**Data on GaAlP2 (P-4m2): volume per atom versus biaxial strain in the (001) plane**

The aim here is to find the biaxial strain in the (001) plane at which the volume per atom of GaAlP2 (P-4m2) reaches 20.90 Å³ within 0.02 Å³, using SevenNet-l3i5 calculations in SevenNet. Runs are available at -1, -0.5, 0, +0.5 and +1 % and at no other settings, which means the setting in question can only be one of these.

The initial run is made at +1 % and gives 21.01 Å³. It is known that stretching a crystal usually gives it more volume. With the current value too high, this pointed the search toward 0 %, and the run there gave 20.82 Å³. A straight line through the last two runs reaches the target at about +0.42 %, so the nearest available setting, +0.5 %, is taken next and gives 20.91 Å³. That is close enough to 20.90 Å³ to fall within the tolerance, and no further runs were needed.